### Search for a target formation energy among crystals of space group I-4m2 that contain nitrogen

This section searches 12 crystals of space group I-4m2 that contain nitrogen for one whose formation energy is 0.2728 eV/atom, within 0.0600 eV/atom. Each candidate is calculated separately with PBE in VASP. Values of volume per atom from earlier calculations are available for all candidates and are given below.

```
candidate     volume per atom (Å³)
Sc2InBN4                      11.2
AlGa4N5                       11.5
YSc2InN4                      12.8
TiMnN                         11.6
Al5As2N3                      14.7
AlIn2As2N                     22.5
AlIn2SbN2                     18.9
B3PN2                          7.7
In5Sb3N2                      26.9
K3NaCu4Mo4N8                  16.5
HfTi2TaN4                     10.5
W4SN                          14.0
```

Among crystals of space group I-4m2 that contain nitrogen, earlier calculations indicate that those with a larger volume per atom generally also have a higher formation energy, and the selection was made on this basis.

Sc2InBN4 is calculated first and gives -0.4446 eV/atom. The result lies below the target, so K3NaCu4Mo4N8, whose volume per atom is larger at 16.5 Å³, is calculated next. It yields 0.0695 eV/atom. By a straight line through the last two points, the target corresponds to a volume per atom of about 18.6 Å³. AlIn2SbN2, with 18.9 Å³, is the closest of the remaining crystals and gives -0.2149 eV/atom. Contrary to the rule of thumb, AlIn2SbN2 gives a value further from the target. The volume per atom is therefore not the sole factor, and the search goes on. Since the result is too low, AlIn2As2N is chosen next for its larger volume per atom of 22.5 Å³. Its calculated value is -0.0805 eV/atom. Since the result is too low, In5Sb3N2 is chosen next for its larger volume per atom of 26.9 Å³. Its calculated value is 0.2582 eV/atom. As the result lies within the tolerance, the search ended with this crystal.